We have 12 crystals of two elements and want one with a transverse speed of sound of 1.7 km/s, give or take 0.1 km/s. The transverse speed of sound is calculated with PET-OMAD-S, using UPET 0.3.1, for one crystal at a time.

For every candidate we already know the mean atomic mass, as the following table shows.

```
candidate,structure,mean atomic mass (u)
SiGe5,I-4m2,65.2
NaI,rock salt,74.9
Ba3Li,Fm-3m,104.7
MgTe2,Pa-3,93.2
W2C,P-31m,126.6
CaI2,Pnnm,98.0
AlCu,Pmmn,45.3
ScAu4,I4/m,166.6
Al3Ag,P4/mmm,47.2
Cu6Pt,C2/m,82.3
WS3,P6/mmm,70.0
CaO,rock salt,28.0
```

The search is guided by a trend seen in earlier results for crystals of two elements, where a higher mean atomic mass mostly goes with a lower transverse speed of sound. The first candidate is W2C, and its transverse speed of sound comes out as 2.8 km/s. Too high. We therefore choose ScAu4, with a higher mean atomic mass of 166.6 u, and obtain 1.7 km/s. This result agrees with 1.7 km/s within the tolerance, and the search ends with this crystal after two runs.